Search among crystals that contain sodium for a prescribed Debye temperature

Calculations with MACE-MPA-0 in MACE 0.3.16 were performed for one candidate at a time, to identify which of 10 crystals that contain sodium has a Debye temperature of 292.9 K within 6.0 K. The candidates and their mean nearest-neighbour distances, as obtained in earlier calculations, are as follows.

| candidate | mean nearest-neighbour distance (Å) |
|---|---|
| NaTa2O5 (Cmmm) | 2.0898 |
| Na2TaAsO6 (R-3) | 1.9851 |
| NaCu4SO3 (P3m1) | 2.0260 |
| Na4Mg2SeS3 (Fmm2) | 2.6729 |
| NaTa2BiO6 (Fm-3m) | 2.1817 |
| Na3Bi2PS6 (P-3m1) | 2.7920 |
| NaLiCu2O4 (P-1) | 1.9482 |
| BaNa3Sr2P3 (Amm2) | 3.0273 |
| NaZr2BiO6 (R3) | 2.1376 |
| NaLaRu2O6 (Amm2) | 2.0959 |

Among crystals that contain sodium, a larger mean nearest-neighbour distance has mostly gone with a lower Debye temperature in earlier results, and the selection was made accordingly.

The first candidate is NaLaRu2O6, with a Debye temperature of 436.1 K. This is above the target, so a crystal with a larger mean nearest-neighbour distance was chosen next: Na3Bi2PS6, whose mean nearest-neighbour distance is 2.7920 Å. It gives 285.6 K. From a straight line through the previous two results, the target corresponds to a mean nearest-neighbour distance of about 2.7582 Å. Na4Mg2SeS3, at 2.6729 Å, is nearest among those left. Its result is 292.6 K. This crystal is the one sought, and the search ends after three runs.